The aim is to find the biaxial strain in the (0001) plane at which SiC (P6_3mc) has a strain normal to the plane of −0.390 %, within 0.040 %. The runs use PBEsol in VASP. Runs can be made at -2, -1, +1 and +2 % only.

The first run is made at +1 %. The result is −0.206 %. The last result was too high. In general, a crystal that is stretched in a plane usually gets thinner across it. This led to +2 % as the next setting, with a result of −0.403 %. This is within the tolerance, and the search ended. An interpolation between the runs places exactly −0.390 % at about +1.93 %.